This search asks which biaxial strain in the (001) plane gives Zr2HfTiO8 (P2/m) a mean nearest-neighbour distance of 2.037 Å, to within 0.001 Å. Each step is a PBEsol calculation in the unnamed plane-wave code. Each candidate setting must come from this list: -1, 0, +1 and +2 %.

We start at +2 % and obtain 2.044 Å.

The current value is too high. It is known that stretching a crystal usually moves its atoms apart, so the search shifts to 0 % and finds 2.031 Å.

Fitting a straight line to the last two runs, we expect the target at about +0.9 %. The run at +1 %, the nearest setting, returns 2.037 Å.

That is within the tolerance, so the search stops here.

The table that follows brings the runs together in the order in which we performed them.

| strain (%) | mean nearest-neighbour distance (Å) |
|---|---|
| 2 | 2.044 |
| 0 | 2.031 |
| 1 | 2.037 |